For Sn (diamond), the thickness of a hydrogen-capped film with (110) faces giving an ionisation energy of 4.510 eV, within 0.020 eV, is located through PBEsol calculations in Quantum ESPRESSO. The available settings are limited to 4.6, 6.9, 9.3 and 11.6 Å. No other values can be run.

The first run, at 4.6 Å, gives 4.890 eV. The first run already used a setting at the end of the range, and its value came out too high. That leaves only the settings on one side of it, so the next run uses 6.9 Å. It gives 4.632 eV. Continuing in the same direction to 9.3 Å gives 4.514 eV. The result lies within the tolerance, and no further runs are needed.